Searching crystals that contain phosphorus for a chosen volume per atom

Which of 13 crystals that contain phosphorus has a volume per atom of 23.4 Å³, within 0.5 Å³? To find out, we calculate the volume per atom with MACE-MPA-0 in MACE, one candidate at a time. Each candidate's mean atomic mass is known in advance, as the table shows:

```
candidate           mean atomic mass (u)
Ga2In2BiP3 (Cm)                    83.87
Al3In2As3P2 (Imm2)                 59.73
AgP2HO6 (R32)                      26.68
TaNb3AsP3 (Pmm2)                   78.44
Ga4Sb3P (Cm)                       84.39
GaIn4As3P2 (R3m)                   81.57
Al2Ga4Sb2PN3 (Pm)                  54.11
CdP2 (Pna2_1)                      58.12
Sr4Ga2PN (Amm2)                    66.86
GaTlAsP (Ima2)                     95.00
Al2In2AsP3 (Fmm2)                  56.43
CaPbP (P-6m2)                      92.75
Sn4P3 (R-3m)                       81.11
```

For crystals that contain phosphorus, earlier results show that mean atomic mass and volume per atom tend to rise together: a higher mean atomic mass mostly means a larger volume per atom. We use this to pick the next candidate.

The first candidate is Ga2In2BiP3, with a volume per atom of 26.4 Å³. The result is above the target, so we turn to a crystal with a lower mean atomic mass, namely TaNb3AsP3 (78.44 u), which gives 16.0 Å³. A linear estimate from the last two results points to a mean atomic mass near 82.30 u. Of those still untested, GaIn4As3P2 is closest at 81.57 u, and it comes out at 27.4 Å³. That is too high, so the next pick has a lower mean atomic mass: Sn4P3, at 81.11 u. It gives 23.7 Å³. So this is the crystal we set out to find, and it took four runs to get there.